I look among 13 point defects in crystals that contain tantalum for one with a change in volume per atom of 5.3 %, within 0.1 %. Each candidate is calculated separately with PBE+D3(BJ) in the unnamed code. Earlier calculations give the distance to the site's neighbours for each candidate, as listed here.

```
candidate   crystal structure                      defect  mean distance to neighbours (Å)
Ta2NiS5                  Cmcm                      25% La                            2.975
TaNb3Se4S4               P3m1                     8.33% N                            2.040
TaWSe3S                  P3m1   V-doped, cell of 24 atoms                            2.460
TaWSe2S2                 P3m1  Bi-doped, cell of 24 atoms                            2.904
TiTaMo2S8                Pmm2  Cl-doped, cell of 48 atoms                            2.489
HfTaSe3S                   Cm                      25% Sb                            2.858
TaSeS                    P3m1  As-doped, cell of 36 atoms                            2.599
TaPt3Se6S2                 Pm  Sb-doped, cell of 36 atoms                            2.734
TaW3Te2S6                P3m1  Cl-doped, cell of 36 atoms                            2.471
TaS3                   P2_1/m   P-doped, cell of 48 atoms                            2.476
TaW3Se4S4                P3m1  Sc-doped, cell of 36 atoms                            2.612
Ta2WMoS8                   Cm  Cl-doped, cell of 24 atoms                            2.500
TaNbTe2S2               P-6m2                    12.5% Br                            2.646
```

For point defects in crystals that contain tantalum, a larger distance to the site's neighbours has mostly gone with a larger change in volume per atom in earlier results, and this guides my choice. I start with V-doped TaWSe3S. The calculation gives -1.2 %. Since the value is too low, I move to Ta2NiS5 with 25% La, whose distance to the site's neighbours is larger at 2.975 Å. The result is 5.3 %. It matches the target of 5.3 % within the tolerance, so this is the crystal I was looking for.